## Finding a suitable surface energy among films with (110) faces

The aim is to find, among 13 films with (110) faces, a crystal with a surface energy of 3.358 J/m², allowing 0.100 J/m². Calculations with PBEsol in GPAW are done for one candidate after another.

Each candidate's mean nearest-neighbour distance is known from earlier calculations. These values are shown below.

```
candidate     crystal structure    film  mean nearest-neighbour distance (Å)
CoCu3(110)               P4/mmm   7.0 Å                                2.422
GeS2(110)                 I-42d   7.9 Å                                2.164
ScS(110)              rock salt   7.3 Å                                2.506
NiCu(110)                P4/mmm   3.5 Å                                2.393
Na2BrCl(110)             P4/mmm   8.7 Å                                2.831
AlN(110)              rock salt  21.5 Å                                1.996
ZrTiSi4(110)               F222   4.2 Å                                2.463
ZnCo2Ge(110)            Heusler   6.0 Å                                2.409
ZrGeTe4(110)             Cmc2_1   3.8 Å                                2.682
BaGe2(110)             I4_1/amd   8.3 Å                                2.745
AlGaCu(110)        half-Heusler  10.1 Å                                2.480
BN(110)             zinc blende   5.1 Å                                1.482
MnAl(110)                P4/mmm  15.5 Å                                2.569
```

Among films with (110) faces, a larger mean nearest-neighbour distance has mostly gone together with a lower surface energy in earlier results, and the search makes use of this. A first calculation on CoCu3(110) yields 2.010 J/m². Since the value is too low, we move to a crystal with a smaller mean nearest-neighbour distance, namely AlN(110) at 1.996 Å. Its result is 3.404 J/m². The search thus ends with this crystal, which matches the target of 3.358 J/m² within the tolerance. In total it took two runs.